In this section, the strain along [100] under uniaxial stress was sought at which the mean nearest-neighbour distance of NbVO4 (I-4m2) reached 1.992 Å to within 0.001 Å. The runs were made with PET-OMat-S in UPET 0.3.1. No settings other than -2.25, -1.5, -0.75 and 0 % could be used for the runs.

At 0 %, the first calculation yielded 2.015 Å. So far the result had been too high. It is known that stretching a crystal usually moves its atoms apart. The search therefore moved to −1.5 %, and this gave 1.999 Å. A linear estimate from the last two runs placed the target near −2.16 %. The run was made at the nearest available setting, −2.25 %, and gave 1.992 Å. Since the value was within the tolerance, the search concluded, having required three runs in all.